Exercise: at which pressure does the volume per atom of Zr2Pb2N3F3 (Pmmm) reach 14.1 Å³, within 0.1 Å³? Calculations with PBEsol in SIESTA answer this. Only the settings 0, 5, 10 and 15 GPa can be used for runs.

We begin at 0 GPa and obtain 14.9 Å³. The value is too high. We know that pressure lowers the volume per atom, so 10 GPa is the setting to try, and it yields 13.9 Å³. Between 0 GPa and 10 GPa the result crosses the target, so the next setting is 5 GPa. It gives 14.4 Å³. The target 14.1 Å³ falls between the results for the adjacent settings 5 GPa and 10 GPa, and neither lies within the tolerance. The closest result is 13.9 Å³, for 10 GPa. A linear estimate gives about 8.0 GPa.